# The in-plane stress of Zr2Al (I4/mcm) as a function of biaxial strain in the (001) plane: locating the target

We want the biaxial strain in the (001) plane at which the in-plane stress of Zr2Al (I4/mcm) comes to 1.151 GPa, give or take 0.100 GPa, and we are finding it with r2SCAN in VASP. Only -1, -0.5, +0.5 and +1 % are open to us as settings for the runs.

Starting from -0.5 %, we get -0.750 GPa. So far the result is too low. Since more stretching needs more tensile stress, we moved to +0.5 % next, and that gave 0.659 GPa. A linear estimate from the last two runs points to about +0.85 %. The nearest available setting is +1 %, and it gives 1.220 GPa. We are now within the tolerance of the target, so no further runs are needed. In total the search took three runs.